### Finding the strain along [110] under uniaxial stress that gives La2PbS4 (I-42d) a chosen transverse strain

We seek the strain along [110] under uniaxial stress at which La2PbS4 (I-42d) has a transverse strain of 1.25 %, to within 0.10 %, and we use PET-MAD-S 1.6+D3(BJ) in UPET to find it. The setting must come from the list -3, -1.5, +1.5 and +3 %, as these are the only values at which a run is possible.

We start the search at +1.5 %, which gives −0.49 %. The value so far is too low. Since a crystal that is stretched in one direction usually shrinks across it, the next run moves to −1.5 %, which gives 0.57 %. From a linear estimate through the last two points, the target lies at about −3.4 %. At −3 %, the closest available setting, the calculation gives 1.29 %. With this value inside the tolerance, the search stops. It takes three runs in all.